## Volume per atom of NaS (P-62m) as a function of strain along [11-20] under uniaxial stress

Target: a volume per atom of 21.908 Å³ for NaS (P-62m), within 0.020 Å³. Variable: strain along [11-20] under uniaxial stress. Method: PBEsol in VASP 6.6.1. The set of possible settings is fixed. It consists of 0, +1, +2 and +3 %.

The search begins at +2 %, with a result of 22.120 Å³. Because stretching a crystal usually gives it more volume and the current value is too high, the next setting to try is 0 %. This yields 21.895 Å³. This lies within the tolerance. The search ends. Exactly 21.908 Å³ lies at roughly +0.12 %, by interpolation between the runs.